**Candidates among point defects in crystals that contain arsenic for a required change in volume per atom**

Among 15 point defects in crystals that contain arsenic, the one with a change in volume per atom of 6.53 %, within 0.10 %, was sought. The change in volume per atom was calculated for one candidate at a time with PBEsol in GPAW.

For each candidate, the distance to the site's neighbours is known from previous calculations and is shown in the table below.

```
candidate    crystal structure                                             defect  mean distance to neighbours (Å)
K4HgAsP                    R3m                         Si-doped, cell of 28 atoms                             2.44
GaAs               zinc blende                         Cl-doped, cell of 54 atoms                             2.70
TaNbAs2                   Imm2  11.1% Ti, +0.5% biaxial strain in the (001) plane                             2.59
AlAs               zinc blende                         Cd-doped, cell of 32 atoms                             2.59
InAs               zinc blende                         Cd-doped, cell of 32 atoms                             2.61
CdAs2                   I4_122                                             25% Bi                             2.86
AlGa4As5                   I-4                         Be-doped, cell of 40 atoms                             2.27
AlGaSbAs                   R3m                         Si-doped, cell of 28 atoms                             2.44
Al3BiSbAs                 P3m1                         Pb-doped, cell of 24 atoms                             2.86
SrFe2As2                I4/mmm                                             10% Sn                             2.48
In2AsP                     R3m                         Pb-doped, cell of 28 atoms                             2.71
Al2Ga2InAs5                R3m                          S-doped, cell of 30 atoms                             2.53
Al4GaAs5                  Imm2                          S-doped, cell of 30 atoms                             2.46
Ga3AlAs4                  P3m1                         Si-doped, cell of 32 atoms                             2.40
AlInSbAs                  P3m1                         Cd-doped, cell of 36 atoms                             2.64
```

Earlier results for point defects in crystals that contain arsenic show that those with a larger distance to the site's neighbours mostly have a larger change in volume per atom. This relation was used to guide the choice of candidates.

First, Cl-doped GaAs was calculated, yielding a change in volume per atom of 1.70 %.

A crystal with a larger distance to the site's neighbours was needed after this low value, and CdAs2 with 25% Bi, at 2.86 Å, was calculated, giving 6.51 %.

The search was accordingly concluded, this crystal being the one that was looked for.